This section asks which of 10 crystals that contain zirconium reaches a mean nearest-neighbour distance of 1.668 Å, to within 0.010 Å. Candidates are calculated one by one with BLYP in VASP. The mean atomic mass of each candidate is already known and listed below.

\begin{tabular}{lrr}
\hline
candidate & structure & mean atomic mass (u) \\
\hline
ZrC & rock salt & 51.62 \\
ZrSiC2 & R3m & 35.83 \\
ZrSi2O6 & C222 & 27.04 \\
BaZrO3 & cubic perovskite & 55.31 \\
ZrHfO4 & Pmmn & 55.62 \\
Zr3TaC4 & Cmmm & 62.83 \\
SrZr2PbO6 & P4/mmm & 57.33 \\
ZrHf3C4 & Cmmm & 84.34 \\
ZrTi3C4 & Cmmm & 35.36 \\
Zr3HfC4 & P4/mmm & 62.53 \\
\hline
\end{tabular}

Earlier results for crystals that contain zirconium point to a relation between mean atomic mass and mean nearest-neighbour distance. A higher mean atomic mass mostly comes with a larger mean nearest-neighbour distance. The search is guided by this relation.

ZrHfO4 is calculated first. The result is 2.080 Å. The result is above the target. The next candidate, ZrSi2O6, has a lower mean atomic mass of 27.04 u and gives 1.674 Å. The result meets the target of 1.668 Å within the tolerance. This crystal is the one sought, and the search ends after two runs.